Which of 14 crystals that contain barium has a density of states near the Fermi level of 0.251 states/eV per atom, within 0.020 states/eV per atom? We calculate the density of states near the Fermi level candidate by candidate with LAK in VASP. We take the crystal structures as relaxed with PBE and do not relax them again.

We start from the mean atomic mass, which is known for all candidates:

| candidate | mean atomic mass (u) |
|---|---|
| BaNi2SiGe (I4mm) | 71 |
| BaSb2 (P6/mmm) | 127 |
| Ba2LaIrO6 (Fm-3m) | 70 |
| BaCo2Bi2O (P4/mmm) | 115 |
| BaSrCrBiO6 (F-43m) | 58 |
| BaSrCrBiSe6 (F-43m) | 96 |
| BaGaNi2Si (I4mm) | 71 |
| Ba2TiMoO6 (P4/mmm) | 51 |
| BaP2 (P6/mmm) | 66 |
| BaLaZn2Ge2 (P-6m2) | 92 |
| BaSrNb2O6 (P4/mmm) | 51 |
| BaSi2 (I4_1/amd) | 64 |
| Ba2FeMoO6 (Fm-3m) | 52 |
| BaV2PbSe6 (P-6m2) | 92 |

Earlier results indicate that, among crystals that contain barium, the density of states near the Fermi level is mostly higher when the mean atomic mass is higher. We let this guide the search.

The first candidate is BaSrCrBiSe6, and its density of states near the Fermi level comes out as 0.717 states/eV per atom. Since the result is too high, we go to a lower mean atomic mass: BaSrNb2O6, at 51 u, gives 0.270 states/eV per atom. With its value inside the tolerance around the target of 0.251 states/eV per atom, this crystal completes the search after two runs.